The question here is which of 11 crystals that contain tellurium has an effective hole mass of 0.24 mₑ, within 0.02 mₑ. The effective hole mass is calculated one candidate at a time with PBE in GPAW 26.7.0. The crystal structures used here had been relaxed beforehand with a different method, r2SCAN. From previous calculations, the minimum direct gap is known for all of the candidates. These values are collected in the table.

| candidate | structure | minimum direct gap (eV) |
|---|---|---|
| Zn3TeSe2 | P6_3mc | 0.61 |
| Mg3Zn5Te8 | Pm | 1.51 |
| Mg3TeSe2 | P6_3mc | 1.64 |
| Mg4HgTe5 | I-4 | 1.60 |
| GeTe | R3m | 0.77 |
| Cs3AuTe | P6_3/mmc | 2.03 |
| Be4HgTe5 | I-4 | 2.27 |
| Cd4HgTe5 | I-4 | 0.39 |
| Zn2CdSnTe2Se2 | Cmm2 | 1.17 |
| Zn2Cd3HgTe6 | Cm | 0.43 |
| Zn4HgTe5 | I-4 | 0.82 |

The choice of candidates was guided by a trend seen in earlier results for crystals that contain tellurium: those with a larger minimum direct gap mostly have a larger effective hole mass.

Starting with Zn2Cd3HgTe6, the effective hole mass comes out as 0.13 mₑ. The value is too low. The next choice is therefore GeTe, which has a larger minimum direct gap of 0.77 eV, and its result is 0.23 mₑ. With this value inside the tolerance, this crystal is the one that was looked for.